## MoP (NiAs type): finding the biaxial strain in the (0001) plane that gives the wanted volume per atom

Our target is a volume per atom of 14.19 Å³ for MoP (NiAs type), within 0.04 Å³. We vary the biaxial strain in the (0001) plane and calculate each setting with LDA in GPAW. At present the workflow accepts just the settings -2, -1, 0, +1 and +2 %.

At 0 %, the first calculation yields 13.91 Å³. The current value is too low, and stretching a crystal usually gives it more volume. The next run therefore uses +1 % and returns 14.09 Å³. Drawing a straight line through the last two results, we expect the target at about +1.6 %. The closest setting we can use is +2 %, which gives 14.27 Å³. Neither +1 % nor +2 % reaches the tolerance, although 14.19 Å³ lies between their results. The search therefore stops with +2 % as the nearest setting, giving 14.27 Å³, and estimates by a straight line that the target falls at about +1.6 %.